Control of volume per atom in FeC5O5 (C2/c) by pressure

We seek the pressure for which the calculated volume per atom of FeC5O5 (C2/c) equals 14.531 Å³ within 0.090 Å³. All runs use HSE06+D3 in VASP. Runs can be carried out at 0, 0.5, 1 and 1.5 GPa, and at no other setting.

We begin at 0 GPa, which yields 15.902 Å³. The current value is too high, and pressure lowers the volume per atom. Accordingly, 0.5 GPa is chosen next. It gives 15.120 Å³. A straight line through the last two points puts the target near 0.88 GPa. We run at 1 GPa, the nearest available setting, and obtain 14.593 Å³. This agrees with the target of 14.531 Å³ to within the tolerance, which ends the search after three runs.